At which share of Sb replaced by As does the lattice parameter b of AlGaInSb3 (Imm2) come to 4.479 Å, within 0.020 Å? This is determined below with MACE-MPA-0 in MACE 0.3.16. The settings considered here are restricted to 0, 33.3, 66.7, 83.3 and 100 %.

At 66.7 %, a value of 4.247 Å is obtained. Since the value is too low and the direction of change is not yet known, a second calculation is carried out at 100 %, yielding 4.153 Å. The direction of the previous step was incorrect. At 0 %, on the other side, 4.468 Å is obtained. The target is thus reached within the tolerance, and the search was completed after three runs.